# Density of SnO (P4/nmm) as a function of strain along [001] under uniaxial stress

Calculations with LDA in SIESTA were used to find the strain along [001] under uniaxial stress giving SnO (P4/nmm) a density of 6.46 g/cm³, within 0.01 g/cm³. Runs were possible only at the following settings: 0, +0.8, +1.6 and +2.4 %.

At 0 %, the first run gave 6.60 g/cm³.
The result up to this point was too high, and stretching a crystal usually lowers its density. The search therefore went on with +0.8 %, which gave 6.56 g/cm³.
A linear estimate from the last two runs put the target at about +2.80 %. The run was made at +2.4 %, the nearest available, and gave 6.47 g/cm³.
The value lay within the tolerance, which ended the search.